Among 14 crystals of space group C2/c that contain oxygen, a crystal with a density of 5.2 g/cm³ ± 0.2 g/cm³ is sought. Candidates are calculated one by one with PBEsol in VASP. For all candidates the mean atomic mass is available in advance, as listed below.

| candidate | mean atomic mass (u) |
|---|---|
| NaLiNb2O6 | 31 |
| TaBiO4 | 76 |
| MgSe2O5 | 33 |
| LuNbO4 | 55 |
| LuYSi2O7 | 39 |
| Li2HfO3 | 40 |
| Co2Te3O8 | 48 |
| CaZnSi2O6 | 26 |
| ScCuW2O8 | 50 |
| SbO2 | 51 |
| HfMo2O8 | 45 |
| Ca2In2O5 | 43 |
| ScTaO4 | 48 |
| Al4CdO7 | 28 |

Trend for crystals of space group C2/c that contain oxygen from earlier results: higher mean atomic mass, mostly higher density. The search follows this trend.

1. The search begins with CaZnSi2O6, for which the calculated density is 3.8 g/cm³.
2. Since the result falls short of the target, the search turns to LuYSi2O7, whose mean atomic mass is higher, at 39 u. Its result is 5.1 g/cm³.

This is within the tolerance of the target, so this crystal is the one sought.